Which of 9 films with (110) faces that contain oxygen has an electron affinity of 4.74 eV, within 0.10 eV? To answer this, the candidates are calculated one at a time with PBEsol in GPAW. The crystal structures had been relaxed with PBE before these calculations. The table below lists the band gap of each candidate. These values come from earlier calculations.

| candidate | crystal structure | film | band gap (eV) |
|---|---|---|---|
| GeO2(110) | rutile | 15.9 Å | 1.0 |
| In2Si2O7(110) | C2/m | 15.7 Å | 2.1 |
| Y2Si2O7(110) | C2/m | 16.3 Å | 4.2 |
| CaV2O6(110) | C2/m | 10.4 Å | 2.4 |
| MgO(110) | rock salt | 22.5 Å | 2.1 |
| ZnBeO2(110) | I-42d | 4.6 Å | 2.7 |
| SnO2(110) | – | 7 Å, Sn at the surface | 1.5 |
| LiNO2(110) | Imm2 | 13.9 Å | 2.0 |
| NbNO(110) | I4_1md | 4.2 Å | 1.0 |

Earlier results for films with (110) faces that contain oxygen show that those with a larger band gap mostly have a smaller electron affinity. This guides the choice. The search starts with Y2Si2O7(110). It gives 2.14 eV. This lies below the target. A crystal with a smaller band gap is tried next: In2Si2O7(110), at 2.1 eV. The result is 5.14 eV. On a straight line through the last two points, the target lies at a band gap of about 2.4 eV. CaV2O6(110), with 2.4 eV, is nearest among those left. Its result is 4.88 eV. A straight line through the last two results puts the target at a band gap of about 2.6 eV. Of the candidates left, ZnBeO2(110) comes nearest, at 2.7 eV. It gives 3.62 eV. No crystal met the target. The search rule and the computed values together suggest a band gap of 2.4 eV to 2.7 eV. Every untried candidate lies outside this range. In total, four runs were made. The closest result was 4.88 eV, obtained for CaV2O6(110).